**Finding the pressure that gives Si2SnCO8 (P3m1) a set density**

For Si2SnCO8 (P3m1), the pressure that gives a density of 2.52 g/cm³, within 0.01 g/cm³, is sought with PBEsol calculations in the unnamed code. Only the settings 0, 1.5, 3, 4.5 and 6 GPa are available for runs.

Starting at 0 GPa gives 2.49 g/cm³. Because pressure raises the density, a value that is too low points to 1.5 GPa. That setting gives 2.52 g/cm³. That meets the target of 2.52 g/cm³ within tolerance. The search stops here, after two runs.